This search looked for the biaxial strain in the (010) plane at which Si2GeN4 (P2_1/m) had a density of 3.961 g/cm³, within 0.006 g/cm³. All runs used PBEsol in VASP. Only the settings -1, -0.5, 0, +0.5 and +1 % were accessible to the calculations.

Starting at -1 %, the calculation returned 4.018 g/cm³. Because stretching a crystal usually lowers its density, a value that was too high pointed towards -0.5 %. The run at -0.5 % gave 3.987 g/cm³. A straight line through the last two runs reached the target at about -0.08 %. The nearest available setting was 0 %, which gave 3.959 g/cm³. With this result inside the tolerance, the search was complete after three runs.